This search runs through 13 crystals of space group Fmmm, one calculation at a time, until one has a formation energy of -1.52 eV/atom, within 0.06 eV/atom. All calculations use r2SCAN in the unnamed plane-wave code. To guide the choice, the table below gives the mean atomic mass of each candidate, which is known in advance.

```
candidate,mean atomic mass (u)
TaW2Si6,79.7
InRu2Pb3,156.4
Rb2Bi3,159.6
Fe2Co3Pt3,109.2
Nb3W2,129.3
ZrMoSi,71.8
NbW2Si6,69.9
WMo2,125.2
Mn3CuO4,36.5
Cd3Br2Cl2F2,67.3
Al6NiRh3IrRu,68.6
HfMoSi,100.8
W3Mo2,148.7
```

In earlier results for crystals of space group Fmmm, the mean atomic mass and the formation energy have mostly risen together, so that a higher mean atomic mass meant a higher formation energy. The search follows this trend. First in line is InRu2Pb3, with a result of 0.31 eV/atom. Too high, so we move to a lower mean atomic mass. The choice is Mn3CuO4, whose mean atomic mass is 36.5 u, and its result is -1.53 eV/atom. This result is within the tolerance, and so this crystal is the answer to the search.